For KScTi2O6 (I-42m), we look for the pressure giving a lattice parameter c of 7.746 Å, accepting results within 0.003 Å. The calculations use CHGNet 0.3.0 in the chgnet package. Only the settings 0, 3, 6 and 12 GPa are available for runs in this workflow.

We start at 0 GPa, which gives 7.809 Å.

At this point the result is too high. It is known that pressure usually shortens the lattice parameters, so the search moves to 6 GPa, obtaining 7.768 Å.

A straight line through the last two runs reaches the target at about 9.2 GPa. The nearest available setting is 12 GPa, which gives 7.744 Å.

With this value inside the tolerance, the workflow finishes.